Target: a Young's modulus of 88 GPa, within 10 GPa. Candidates: 15 crystals of two elements. Each is calculated with optB88-vdW in CP2K, one at a time. The mean nearest-neighbour distance of each candidate is known from earlier calculations:

| candidate | structure | mean nearest-neighbour distance (Å) |
|---|---|---|
| WP | WC type | 2.475 |
| MgS | rock salt | 2.621 |
| SrB6 | Pm-3m | 1.892 |
| WTe2 | R3m | 2.762 |
| AlAs | zinc blende | 2.481 |
| RuSe2 | Pa-3 | 2.517 |
| RuSi | CsCl type | 2.556 |
| TaN | rock salt | 2.201 |
| Ge3N4 | Fd-3m | 1.957 |
| YIn | CsCl type | 3.256 |
| AuI | P4_2/ncm | 2.709 |
| SiGe | P-6m2 | 2.420 |
| CdAg | CsCl type | 2.953 |
| TiZn3 | Cu3Au type | 2.781 |
| ScPt | CsCl type | 2.852 |

Among crystals of two elements, earlier results link a larger mean nearest-neighbour distance to a lower Young's modulus in most cases. We use this to choose. A first calculation on RuSi gives 243 GPa. The value is above the target, so we pick a larger mean nearest-neighbour distance. CdAg has 2.953 Å and gives 40 GPa. From a straight line through the last two points, the target lies near a mean nearest-neighbour distance of 2.859 Å. We take ScPt, at 2.852 Å, and get 118 GPa. The search stopped after three runs. According to the results and the search rule, the wanted mean nearest-neighbour distance lies between 2.852 Å and 2.953 Å. No untried candidate has a mean nearest-neighbour distance in this range. The closest result was 118 GPa, for ScPt.